We want to know at what biaxial strain in the (001) plane the density of ZrHfN (Pm) comes to 10.275 g/cm³, give or take 0.002 g/cm³. To find out, we run PBEsol in VASP. The available settings are -1.5, -0.75, 0, +0.75 and +1.5 %. Nothing in between can be computed.

We start at +1.5 % and get 10.074 g/cm³. The result so far is too low. Since stretching a crystal usually lowers its density, the next run uses +0.75 %, which gives 10.153 g/cm³. Drawing a straight line through the last two results, the target lies near -0.41 %. The nearest available setting, -0.75 %, gives 10.275 g/cm³. That is close enough to 10.275 g/cm³, and the search ends after three runs.